**Locating the biaxial strain in the (001) plane at which CsTlAs2F12 (P-1) attains a given minimum direct gap**

The biaxial strain in the (001) plane at which the minimum direct gap of CsTlAs2F12 (P-1) attains 6.34 eV, within 0.01 eV, was located by means of HSE06@PBE calculations in GPAW. The structures were not relaxed in this step but had already been optimised with PBE. Runs are available at -3.6, -2.4, -1.2 and 0 % and at no other settings.

At -2.4 %, the initial run gave a value of 6.39 eV.

The result lies above the target. To establish the trend, a second point was calculated at -3.6 %, giving 6.34 eV. The result is within the tolerance, and no further runs were needed. In total the search took two runs.